# Finding which of the crystals of space group Cmce reach a wanted formation energy

This section asks which of 11 crystals of space group Cmce reaches a formation energy of -0.5869 eV/atom, to within 0.0800 eV/atom. Candidates are calculated one by one with PBE in VASP.

The mean nearest-neighbour distance of each candidate is known from earlier calculations. The following table lists these values.

```
candidate  mean nearest-neighbour distance (Å)
BaSiN2                                    2.02
La2PdO4                                   2.24
YBi2                                      3.16
La2NiO4                                   2.17
La2CuO4                                   2.16
LaTeO                                     2.58
LaBi2                                     3.21
SnBi                                      3.23
Hf2Ni3Si4                                 2.42
La2ZnO4                                   2.18
LaSO                                      2.30
```

Earlier results for crystals of space group Cmce show that those with a larger mean nearest-neighbour distance mostly have a higher formation energy. This guides the choice of candidates. SnBi is calculated first. The result is 0.0521 eV/atom. The result is above the target. The next candidate, YBi2, has a smaller mean nearest-neighbour distance of 3.16 Å and gives -0.5599 eV/atom. With this result, the target of -0.5869 eV/atom is met within the tolerance. The crystal sought has thus been found.